Among 11 crystals that contain arsenic, one with a volume per atom within 0.20 Å³ of 21.65 Å³ is sought. Calculations with PBEsol+D3(BJ) in VASP 6.6.1 are run for one candidate at a time.

Already available for all candidates is the mean atomic mass, given in this table.

| candidate | mean atomic mass (u) |
|---|---|
| Ga4SbAs3 (P-43m) | 78.2 |
| AlInAs2 (P-4m2) | 72.9 |
| Al2In4As5P (P3m1) | 76.6 |
| In4SbAs3 (P-43m) | 100.7 |
| Al4As3P (P-43m) | 45.5 |
| MgGeAsP (I2_12_12_1) | 50.7 |
| Al4SbAs3 (P-43m) | 56.8 |
| Al2In2BiAs3 (Pm) | 89.7 |
| AlIn3As4 (P-43m) | 83.9 |
| Ga2In2SbAs3 (Pm) | 89.5 |
| AlGa2As3 (P6_3mc) | 65.2 |

Within crystals that contain arsenic, earlier results point to a larger volume per atom for those with a higher mean atomic mass, in most cases. This serves as a guide in the search.

A first calculation for Ga2In2SbAs3 yields a volume per atom of 25.90 Å³.

The result exceeds the target. Moving to a lower mean atomic mass, the next candidate is Al4SbAs3 (56.8 u), which gives 23.77 Å³.

Too high. The search turns to Al4As3P, whose mean atomic mass of 45.5 u is lower, and finds 21.70 Å³.

That makes it the crystal sought, and the search stops after three runs.